Aim of these runs: find the strain along [11-20] under uniaxial stress at which the minimum direct gap of ScAlGa2O6 (R3) comes to 3.946 eV within 0.008 eV. Method: PBE, program: Quantum ESPRESSO 7.5. The settings available to me are -1, -0.5, 0, +0.5 and +1 %, and no others.

First run at +1 %: 3.862 eV. The first run already sat at an end of the available settings and gave a value that is too low. Only one direction is left to try. I took 0 %, which gives 3.929 eV. Closer, but not there yet. I go on to -0.5 %, which gives 3.968 eV. Neither -0.5 % nor 0 % gets within the tolerance of the target, although 3.946 eV lies between their results and no setting lies between them. I record 0 % as closest, at 3.929 eV. By linear interpolation, 3.946 eV would be reached at about -0.22 %.